### Search over biaxial strain in the (010) plane for a target in-plane stress in VW2MoSi8 (P2/m)

The question here is at which biaxial strain in the (010) plane the in-plane stress of VW2MoSi8 (P2/m) reaches −6.337 GPa, within 1.000 GPa. We answer it with calculations using PBE in GPAW. Results can be looked up for the settings -2, -1, +1 and +2 %, but not for any intermediate setting.

The search begins with a run at −2 %. The result is −11.985 GPa. We know that more stretching needs more tensile stress. With the value too low, the next run uses +1 % and gives 5.030 GPa. A straight line through the last two runs reaches the target at about −1.0 %. The nearest setting available is −1 %, which gives −5.659 GPa. Since this is within the tolerance, the search is complete.